This search determined the share of Al replaced by Ga at which the density of Al4InN5 (R-3m) equalled 6.98 g/cm³ within 0.06 g/cm³, using MACE-MPA-0+D3(BJ) in MACE. Only the settings 0, 37.5, 62.5, 75 and 100 % were open to calculation.

A first calculation at 0 % yielded 5.36 g/cm³. At the outermost setting, the first run had returned a value below the target. The search continued on the one remaining side with 37.5 %, which gave 6.24 g/cm³. The change was in the right direction but too small. A run further along, at 75 %, gave 7.10 g/cm³. With the target between the values found at 37.5 % and 75 %, a run at 62.5 %, within that range, followed and gave 6.82 g/cm³. 62.5 % and 75 % were neighbouring settings, and the target of 6.98 g/cm³ lay between their results, but neither result was within the tolerance. The closer one came from 75 %, with 7.10 g/cm³. A straight line between the two results reached 6.98 g/cm³ at about 70 %.